**Matching a desired band gap among crystals of space group P6_3mc**

This search aims to find which of 8 crystals of space group P6_3mc reaches a band gap of 0.43 eV, to within 0.03 eV. The calculations use r2SCAN+D3(BJ) in GPAW, one crystal after another. The crystal structures used here had previously been brought to equilibrium with PBEsol. The table below lists the mean atomic mass of each candidate, which is already known.

```
candidate  mean atomic mass (u)
KSnAs                      77.6
MgTe                       76.0
CdHgS2                     94.3
In3As2P                    87.5
CsSnAs                    108.8
RbSnAs                     93.0
BeHgS2                     68.4
MgHgS2                     72.3
```

For crystals of space group P6_3mc, previous calculations show that those with a higher mean atomic mass usually have a smaller band gap, and the search makes use of this trend.

The first candidate is KSnAs, and its band gap comes out at 0.81 eV.

Being too high, the result points towards a higher mean atomic mass, so In3As2P is tried next. Its mean atomic mass is 87.5 u, and it yields 0.42 eV.

With that, the target of 0.43 eV is met within the tolerance, and the search has found its crystal after two runs.